# Density as a selection criterion for crystals of space group P3m1

The aim is to identify which of 9 crystals of space group P3m1 has a density of 7.257 g/cm³ within 0.080 g/cm³. Candidates are calculated one after another with rev-vdW-DF2 in CP2K.

The candidates are listed below together with their mean atomic mass, which is known beforehand.

<table>
<tr><th>candidate</th><th>mean atomic mass (u)</th></tr>
<tr><td>WMoSe3S</td><td>91</td></tr>
<tr><td>Mo4Te5SeS2</td><td>97</td></tr>
<tr><td>NbSnSe3S</td><td>80</td></tr>
<tr><td>Ge2SbAsTe5</td><td>109</td></tr>
<tr><td>WMo3Te6Se2</td><td>116</td></tr>
<tr><td>WSnSeS3</td><td>80</td></tr>
<tr><td>TaWSe3S</td><td>106</td></tr>
<tr><td>InBPN</td><td>43</td></tr>
<tr><td>ZrWSe4</td><td>98</td></tr>
</table>

Candidates are selected using a trend found in earlier results for crystals of space group P3m1: those with a higher mean atomic mass mostly have a higher density.

The search starts with TaWSe3S, which gives 8.409 g/cm³.

This result is above the target, so a crystal with a lower mean atomic mass is taken next: NbSnSe3S, whose mean atomic mass is 80 u. It gives 5.697 g/cm³.

Drawing a straight line through the last two points, the target should sit near a mean atomic mass of 95 u. Mo4Te5SeS2 is nearest among those left, with 97 u, and comes out at 6.802 g/cm³.

A higher mean atomic mass is sought in the next candidate because the last result lies below the target. This leads to ZrWSe4, with 98 u, which gives 7.015 g/cm³.

The search was concluded without a match after four runs. Based on the results obtained and the rule used to guide the search, the sought crystal is expected to have a mean atomic mass between 98 u and 106 u, but none of the untried candidates falls within this range. The closest result was obtained for ZrWSe4, with 7.015 g/cm³.